**Among crystals of space group Cmmm: which crystal has the longitudinal speed of sound we need**

Here we search 16 crystals of space group Cmmm for a longitudinal speed of sound of 6.228 km/s. The tolerance is 0.200 km/s. We calculate one candidate after the other with MACE-MPA-0 in MACE. The table below lists the volume per atom for every candidate, taken from earlier calculations.

```
candidate	volume per atom (Å³)
Mg5CuO6	9.64
Fe4PdRu	13.21
ZrNb	20.50
Pt2PbO3	16.01
ZrNbNi4Si4	13.28
TaNiO4	11.52
MgSb2O6	11.79
Ni3Pd	12.18
ZrSiO4	10.55
ZnFe5	12.14
Ir3O8	11.43
ZrV3N4	9.52
TaMo	16.81
Ta2NbRuO8	11.83
VW3Si8	13.37
InFe5	13.31
```

To choose, we use what earlier results show for crystals of space group Cmmm. Those with a larger volume per atom mostly have a lower longitudinal speed of sound.

We start with Ni3Pd. The result is 5.706 km/s. The result is too low. We move to a smaller volume per atom and take Ir3O8 (11.43 Å³). It gives 6.303 km/s. It meets the target within the tolerance. We have found our crystal.